The aim here is to find the strain along [0001] under uniaxial stress that gives TiRuO3 (R3c) a band gap of 0.707 eV within 0.010 eV. All calculations were done with r2SCAN in GPAW. Only -1, 0, +1 and +2 % can be used as settings.

At 0 %, the first calculation yields 0.631 eV. This is below the target, and a single run does not show which way to go, so I made a second run at +2 %. It gives 0.510 eV. A linear estimate from the last two points gives about -1.3 %, so I chose the nearest available setting, -1 %. This yields 0.709 eV. That is close enough to the target of 0.707 eV, and no further runs were needed.

All runs discussed above are listed in the table that follows, from first to last.

| strain (%) | band gap (eV) |
|---|---|
| 0 | 0.631 |
| 2 | 0.510 |
| -1 | 0.709 |